Search over strain along [010] under uniaxial stress for a chosen density of OsP2 (Pnnm)

A density of 9.445 g/cm³, within 0.008 g/cm³, is targeted for OsP2 (Pnnm) by varying the strain along [010] under uniaxial stress. All runs were made in the unnamed code with r2SCAN. Runs can only be performed at the following settings: -0.8, 0, +0.8 and +1.6 %.

At +0.8 %, a value of 9.390 g/cm³ is obtained. The value so far is too low. Since stretching a crystal usually lowers its density, the next run uses 0 %, which gives 9.441 g/cm³. This falls within the tolerance, so the search is complete after two runs.